### Screening of crystals that contain gallium for band gap

Calculations with PBEsol in GPAW 26.7.0, made for one candidate at a time, are used to identify which of 13 crystals that contain gallium has a band gap of 1.308 eV, within 0.100 eV. Structural relaxation preceded the calculations and was carried out with r2SCAN.

The mean atomic mass is already known for every candidate and is listed below.

```
candidate       structure  mean atomic mass (u)
YGaO3                 R3c                  41.3
GaBi          zinc blende                 139.4
GaIn5Sb5As             Cm                 110.6
Lu2Ga8Cu           P4/mmm                  88.3
AlGa2InP4           P-42m                  50.6
GaCuSeS               P-4                  61.1
Ga2SbAs              P3m1                  84.0
Al5GaAs5P              Cm                  50.9
ScAl2Ga2InN6           Cm                  36.4
GaAgTe2             I-42d                 108.2
AgGaS2              I-42d                  60.4
YGaO3            P6_3/mmc                  41.3
Ga2O3                Cmcm                  37.5
```

Earlier results for crystals that contain gallium show that those with a higher mean atomic mass mostly have a smaller band gap, and this guides the choice.

First in line is ScAl2Ga2InN6. Its calculated band gap is 1.990 eV. Since the result exceeds the target, the next candidate is Al5GaAs5P, with a higher mean atomic mass of 50.9 u. Its result is 1.320 eV. That crystal meets the target of 1.308 eV, and the search stops here.